Finding the biaxial strain in the (001) plane that gives HfSnO4 (Cmmm) a desired volume per atom

Suppose we need the volume per atom of HfSnO4 (Cmmm) to be 12.38 Å³, within 0.02 Å³. Calculations with PET-OMat-S in UPET tell us which biaxial strain in the (001) plane achieves this. Calculations are available only at the following settings: -2.25, -1.5, -0.75 and 0 %.

We begin at -1.5 % and obtain 12.43 Å³. The value so far is too high. Since stretching a crystal usually gives it more volume, the next setting to try is -2.25 %, which gives 12.31 Å³. Between -2.25 % and -1.5 % the result passes through 12.38 Å³, but no available setting lies close enough to it. The best we can offer is -1.5 %, which gives 12.43 Å³. If the results change linearly between the two settings, the target would be met at about -1.81 %.